# Search over biaxial strain in the (001) plane for a chosen mean nearest-neighbour distance of SiGe5N8 (Pm)

For SiGe5N8 (Pm), the biaxial strain in the (001) plane giving a mean nearest-neighbour distance of 1.8104 Å, to within 0.0005 Å, was sought through a series of calculations with LDA in GPAW. Calculations could be carried out only at 0, +0.5, +1 and +1.5 %.

The run at 0 % came first and gave 1.8012 Å. +0.5 % was tried next and gave 1.8045 Å. It had been chosen because the value was too low and because stretching a crystal usually moves its atoms apart. From the last two runs, a linear estimate placed the target at roughly +1.39 %. The nearest setting available was +1.5 %, which gave 1.8106 Å. The result lay within the tolerance around the target of 1.8104 Å, so no further run was made.